Goal: find, among 12 films that contain aluminium, a crystal whose ionisation energy is 6.06 eV within 0.10 eV. Calculations use r2SCAN in VASP, one candidate at a time.

Earlier calculations already give the band gap of every candidate, listed below.

| candidate | crystal structure | film | band gap (eV) |
|---|---|---|---|
| AlGa2AsP2(11-20) | P3m1 | 7.9 Å | 1.5 |
| LaAlO3(11-20) | R-3c | 8.0 Å | 4.3 |
| SrAl2GaAs(11-20) | P3m1 | 4.2 Å | 0.9 |
| AlGaInAs3(010) | Imm2 | 10.3 Å | 1.1 |
| AlPO4(110) | C222_1 | 5.1 Å | 6.6 |
| Al3GaIn2As3P3(010) | Cm | 18.2 Å | 1.5 |
| Al4CO4(110) | Cmc2_1 | 9.6 Å | 0.3 |
| Al2CO(11-20) | P-6m2 | 6.9 Å | 2.7 |
| TaAlO4(001) | P2/c | 4.9 Å | 3.2 |
| Al2PN(11-20) | R3m | 5.2 Å | 1.2 |
| Li3AlGa2Se3S3(010) | Cm | 11.0 Å | 2.5 |
| YAlO3(11-20) | R-3c | 7.9 Å | 4.6 |

Guiding the choice: in earlier results for films that contain aluminium, those with a larger band gap mostly had a higher ionisation energy. The search starts with YAlO3(11-20), whose ionisation energy comes out at 6.72 eV. The result lies above the target, so the search moves to a smaller band gap. TaAlO4(001), at 3.2 eV, gives 7.05 eV. Against expectation, TaAlO4(001) lands further from the target. Clearly band gap is not the only factor, and the search continues. With the value too high, AlGa2AsP2(11-20) comes next for its smaller band gap of 1.5 eV, and it gives 5.61 eV. The result lies below the target, so the search moves to a larger band gap. Li3AlGa2Se3S3(010), at 2.5 eV, gives 6.02 eV. This is the crystal we were looking for, so the search stops here.